At which biaxial strain in the (010) plane does Al3B5As8 (Cm) have a strain normal to the plane of 0.9 %? A deviation of up to 0.1 % is accepted. The search uses PET-MAD-S 1.6 calculations run in UPET. The set of accessible settings is limited to -2, -1, +1 and +2 %.

A first run at +2 % gives -1.0 %. The last result was too low. It follows from physics that a crystal that is stretched in a plane usually gets thinner across it. The search accordingly proceeds to -1 %. The run gives 0.4 %. The last two results define a straight line. It meets the target near -2.1 %. The next run is at -2 %, the nearest available setting, and gives 0.9 %. The target of 0.9 % is met within the tolerance. The search stops here.